Finding the biaxial strain in the (111) plane that gives Ba2CaOsO6 (Fm-3m) a set in-plane stress

At which biaxial strain in the (111) plane does the in-plane stress of Ba2CaOsO6 (Fm-3m) come to -1.92 GPa, within 0.20 GPa? We find out with PET-OMat-S in UPET 0.3.1. The runs exist for -1, -0.5, +0.5 and +1 %, and for no other settings.

The search starts at +0.5 %, with a result of 0.88 GPa. Our current result is too high. Because more stretching needs more tensile stress, we choose -0.5 % next. That run gives -0.98 GPa. The linear estimate from the last two runs is about -1.01 %. The nearest setting we can use is -1 %. The result is -1.96 GPa. That is close enough to -1.92 GPa, and we stop here after three runs.